For Ba3ZrTi2O9 (Pmm2), we search for the biaxial strain in the (001) plane that brings the minimum direct gap to 2.982 eV, accepting any result within 0.010 eV. All runs use r2SCAN in VASP. Runs are available at 0, +1.2, +2.4 and +3.6 % and at no other settings.

The search opens with a run at +3.6 %, which gives 2.734 eV. With the starting setting at the edge of what is available and its result below the target, the search can only proceed in one direction. It moves to +2.4 %, where the calculation returns 2.813 eV. From the last two results, a linear estimate places the target at roughly -0.2 %. The run at 0 %, the nearest available setting, yields 2.979 eV. With this result inside the tolerance, we stop after three runs.